**Crystals of two elements screened for a target net spin moment per atom**

The aim is to identify, among 12 crystals of two elements, one whose net spin moment per atom equals 0.380 μB within 0.060 μB. Each candidate is calculated separately in GPAW using SCAN. The crystal structures had been relaxed with PBEsol before these calculations were performed. The density of states near the Fermi level of each candidate is known from earlier calculations and is listed below.

\begin{tabular}{lr}
\hline
candidate & DOS within 0.2 eV of the Fermi level (states/eV per atom) \\
\hline
FePd (CsCl type) & 1.0 \\
Fe2Pd (I4/mmm) & 0.8 \\
Fe3Ni (Cu3Au type) & 0.9 \\
InCo (CsCl type) & 0.6 \\
CoOs (CsCl type) & 0.8 \\
CoPt (P4/mmm) & 0.7 \\
CoPd (P4/mmm) & 0.8 \\
FeNi (R-3m) & 0.8 \\
MnZn3 (Cu3Au type) & 0.5 \\
Co3Ge2 (P-6m2) & 0.6 \\
CrB2 (P6/mmm) & 0.4 \\
FePd (R-3m) & 0.8 \\
\hline
\end{tabular}

Earlier results for crystals of two elements show that those with a higher density of states near the Fermi level mostly have a larger net spin moment per atom. This trend guides the choice of the next candidate.

Calculated first, CoPd gives a net spin moment per atom of 1.157 μB. That is too high, so the next candidate has a lower density of states near the Fermi level: InCo, at 0.6 states/eV per atom. It gives 0.421 μB. The deviation from the target is within the tolerance, which identifies this crystal as the one sought.